I searched for the biaxial strain in its plane that gives MoO3 (single layer) a film height of 6.179 Å, accepting a deviation of 0.007 Å. All runs used PBEsol with Quantum ESPRESSO 7.5. The available settings are limited to 0, +0.75, +1.5 and +2.25 %, so the answer has to be taken from among these.

At +2.25 %, the calculation gives 6.129 Å.

An extreme setting was used first, and the value it produced is too low. The remaining options are all on one side, so the next run is at +1.5 %, with the result 6.176 Å.

This lies within the tolerance, so the search ends here.